CoNiTe2 (P-3m1): choice of pressure for a target density of states near the Fermi level

At what pressure does the density of states near the Fermi level of CoNiTe2 (P-3m1) reach 0.738 states/eV per atom, within 0.007 states/eV per atom? Calculations with PBE in FLEUR answer this. The settings that can be computed are 0, 5, 10 and 20 GPa.

First run: 0.696 states/eV per atom at 10 GPa.

This is too low. One run does not show which way to go, so a second run is made at 0 GPa. It gives 0.787 states/eV per atom.

The next setting comes from a straight line through the last two runs, which gives about 5.4 GPa. The nearest available choice is 5 GPa. The run there gives 0.735 states/eV per atom.

That is within the allowed distance from 0.738 states/eV per atom. The search is complete.